The maximum zone-centre phonon frequency without LO shift should be 338.1 cm⁻¹, within 20.0 cm⁻¹. Candidates: 13 crystals that contain potassium, calculated in turn with PET-MAD-S 1.6 in UPET 0.3.1. The table lists the volume per atom of each candidate, taken from earlier calculations.

| candidate | structure | volume per atom (Å³) |
|---|---|---|
| KGeI3 | cubic perovskite | 40.95 |
| K2SnI4BrCl | I4mm | 38.31 |
| CsKCa2Sb2 | Pmmm | 45.68 |
| KSn3P3 | Pnma | 29.27 |
| K5AgSe3 | P-62m | 36.34 |
| KNa2InF6 | Fm-3m | 18.20 |
| KNa2SbI6 | P4/m | 45.24 |
| K2AgSbS4 | Fddd | 28.77 |
| K2SnPbH6 | P4/mmm | 17.27 |
| K2Na2PBr | P4mm | 30.80 |
| KScTe2 | R-3m | 32.46 |
| KLuF4 | R-3m | 15.27 |
| K2SiPbTe4 | C2/m | 33.59 |

In earlier results for crystals that contain potassium, volume per atom and maximum zone-centre phonon frequency without LO shift mostly move in opposite directions: a larger volume per atom goes with a lower maximum zone-centre phonon frequency without LO shift. The next candidate is chosen on that basis.

First candidate: KGeI3, maximum zone-centre phonon frequency without LO shift 60.0 cm⁻¹. The result is too low. Moving to a smaller volume per atom, K2AgSbS4 at 28.77 Å³ gives 385.4 cm⁻¹. A linear estimate puts the target at a volume per atom of about 30.54 Å³. K2Na2PBr comes nearest with 30.80 Å³ and yields 258.9 cm⁻¹. Linear estimate: target near volume per atom 29.53 Å³. KSn3P3, at 29.27 Å³, is closest among those left and gives 335.3 cm⁻¹. This crystal meets the target within the tolerance. The search stops here.